We seek the share of Ti replaced by Zr at which TiB2 (P6/mmm) attains a bulk modulus of 257 GPa to within 1 GPa, determining it through PBEsol calculations in VASP 6.6.1. Only the settings 0, 33.3, 66.7 and 100 % are accessible to the calculations, which restricts the comparison to these points.

The first run, at 66.7 %, gives 253 GPa. The first value undershoots, and to learn which way to proceed a run at 0 % is added, which gives 266 GPa. The last two results, joined by a straight line, point to a setting of about 46 %. The nearest one, 33.3 %, gives 257 GPa. Since this meets the target of 257 GPa within the tolerance, the search ended here, having required three runs in all.